At which share of Pd replaced by Co does the maximum atomic spin moment of Pd (fcc) reach 2.010 μB, within 0.020 μB? This is answered with PBE calculations in Quantum ESPRESSO 7.5. Calculations can be carried out only at the following settings: 25, 50, 75 and 100 %.

The first run, at 75 %, gives 1.897 μB. Too low so far. With only one run the direction is unknown, so 50 % is tried next and gives 1.999 μB. The target of 2.010 μB is met at 50 %, with 1.999 μB, after two runs.